The question was at which biaxial strain in the (110) plane the in-plane stress of SrCl2 (fluorite) reaches -0.425 GPa, within 0.060 GPa. I answered it with PBE+D3(BJ) calculations in CP2K 2026.2. Runs are possible at -1, -0.5, +0.5 and +1 % and at no setting in between.

First I tried -1 % and got -0.566 GPa.

With the current value too low, and given that more stretching needs more tensile stress, the sensible next step was -0.5 %. It produced -0.269 GPa.

Neither of the adjacent settings -1 % and -0.5 % gets within the tolerance, although -0.425 GPa lies between what they give. The best of them is -1 %, with -0.566 GPa. By linear interpolation the target would be reached at about -0.76 %, which is not one of the available settings.